Among 11 crystals of four elements, we seek one whose mean nearest-neighbour distance equals 2.435 Å within 0.030 Å. The mean nearest-neighbour distance is computed with PET-OMAD-S in UPET 0.3.1, for a single candidate per run.

Each candidate is listed below with its mean atomic mass, which is known in advance.

```
candidate	structure	mean atomic mass (u)
Al6Sb4AsN	P3m1	61
ScInCdC2	P-4m2	59
AlGa2BP4	Pm	38
Na2MgSnSe4	C2/m	63
GaCu2BS4	I-4	42
CsLaSi2O6	P4/mmm	42
YSc2In2N5	I4mm	48
Al2Ga2SbP3	P3m1	51
Sc2GeTe2Se2	P1	82
Lu4Sb2AsP	P2/m	131
Mo2TeSO12	I4mm	34
```

To guide the choice, we rely on a trend seen in earlier results for crystals of four elements: where the mean atomic mass is higher, the mean nearest-neighbour distance is mostly larger as well. For GaCu2BS4, the first candidate, the mean nearest-neighbour distance is 2.064 Å. The result is below the target. We therefore choose a candidate with a higher mean atomic mass, namely Na2MgSnSe4 (63 u), and obtain 2.755 Å. From a linear estimate through the two most recent results, the target should lie at a mean atomic mass of about 53 u. The next candidate is Al2Ga2SbP3, with 51 u, and it gives 2.401 Å. Since we are below the target, we move to a higher mean atomic mass. ScInCdC2, at 59 u, gives 2.341 Å. The result for ScInCdC2 moved away from the target, against the rule of thumb. So the mean atomic mass is not all that counts. We continue the search. We are below the target and go to a higher mean atomic mass: the calculation for Al6Sb4AsN, with a mean atomic mass of 61 u, yields 2.423 Å. Hence this crystal is the one we set out to find, and the search ends.